**Screening crystals with the half-Heusler structure for maximum zone-centre phonon frequency without LO shift**

The search looks among 12 crystals with the half-Heusler structure for one with a maximum zone-centre phonon frequency without LO shift of 159.3 cm⁻¹, within 5.0 cm⁻¹. Candidates are calculated one by one with PET-OMAD-S in UPET 0.3.1. The candidates and their known mean atomic masses are:

| candidate | mean atomic mass (u) |
|---|---|
| HfPdSi | 104.3 |
| MgPdBi | 113.2 |
| InAgAu | 139.9 |
| MgAuSn | 113.3 |
| GaInPt | 126.5 |
| MgCuSb | 69.9 |
| ZrCoAs | 75.0 |
| YZnPb | 120.5 |
| LiCdP | 50.1 |
| HfAlAu | 134.1 |
| YPdBi | 134.8 |
| GaCuC | 48.4 |

Among crystals with the half-Heusler structure, a higher mean atomic mass has mostly gone with a lower maximum zone-centre phonon frequency without LO shift in earlier results. The search uses this to pick the next candidate. First, MgAuSn is calculated: 211.6 cm⁻¹. Since the value is above the target, YPdBi is chosen for its higher mean atomic mass of 134.8 u. Its result is 162.4 cm⁻¹. The search ends with this crystal, which meets the target of 159.3 cm⁻¹ after two runs.